Finding the share of Sb replaced by P at which AlGaSbAs (P3m1) reaches a target maximum zone-centre vibration frequency

For AlGaSbAs (P3m1), where does the maximum zone-centre vibration frequency hit 390.15 cm⁻¹, to within 5.00 cm⁻¹, as we vary the share of Sb replaced by P? We find out with r2SCAN in VASP. We're limited here, because the only settings available for a run are 0, 33.3, 66.7 and 100 %.

We start at 0 %, which gives 325.02 cm⁻¹. An extreme setting was tried first, and its value is too low. The search therefore moves to the remaining side, starting with 66.7 %, which yields 406.46 cm⁻¹.

The target is somewhere between 0 % and 66.7 %. We pick 33.3 %, which lies between them, and that gives 390.06 cm⁻¹. This lands close enough to 390.15 cm⁻¹, so we are done after three runs. Between the runs, an interpolation puts the exact value of 390.15 cm⁻¹ at about 33.5 %.